For ZrSnS4 (Imma), we looked for the share of Zr replaced by Hf at which the lattice parameter c was 10.4231 Å, give or take 0.0030 Å. We ran PBEsol in VASP at one setting after another. We restricted ourselves to 0, 25, 50, 75 and 100 %, because no calculations could be carried out at any other setting.

The first run, at 75 %, gave 10.4075 Å. We were below the target and did not yet know the direction, so we tested 25 %. The result was 10.4380 Å.

A linear estimate from the last two runs put the target near 49 %. We used 50 %, the closest setting we could take, and obtained 10.4223 Å. The value lay within the tolerance, and the search was complete after three runs.

The runs described so far are gathered in the following table, in the order in which they were done.

| share replaced (%) | c (Å) |
|---|---|
| 75 | 10.4075 |
| 25 | 10.4380 |
| 50 | 10.4223 |